Which biaxial strain in the (001) plane gives NaYCo4O8 (F-43m) the wanted mean nearest-neighbour distance

Search log for NaYCo4O8 (F-43m): which biaxial strain in the (001) plane gives a mean nearest-neighbour distance of 1.9327 Å, with a tolerance of 0.0006 Å? Each point is a PBEsol calculation in VASP 6.6.1. Available settings for the runs: -3, -2, -1 and 0 %, and no others.

First run at 0 %: 1.9411 Å. With the value too high and the fact that stretching a crystal usually moves its atoms apart, -2 % is the next setting to run. It yields 1.9341 Å. Not far enough yet. Continuing to -3 % yields 1.9312 Å. Outcome: nothing within tolerance. Results for the neighbouring settings -3 % and -2 % lie on either side of 1.9327 Å. -2 % comes closest with 1.9341 Å, and a straight line between the two reaches the target at about -2.5 %.

For reference, here are the runs above in the sequence they were carried out.

| strain (%) | mean nearest-neighbour distance (Å) |
|---|---|
| 0 | 1.9411 |
| -2 | 1.9341 |
| -3 | 1.9312 |